Using PBE+D3(BJ) in VASP 6.6.1, we look for the biaxial strain in the (0001) plane that brings the volume per atom of SnSeS (P3m1) to 23.90 Å³, within 0.04 Å³. What we have to work with is a fixed set of settings, namely -1.6, -0.8, 0, +0.8 and +1.6 %.

First we try -1.6 %. That gives 23.67 Å³. The value so far is too low, and since stretching a crystal usually gives it more volume, the next setting to try is -0.8 %, which gives 23.90 Å³. That is within the tolerance of the target, so the search stops here.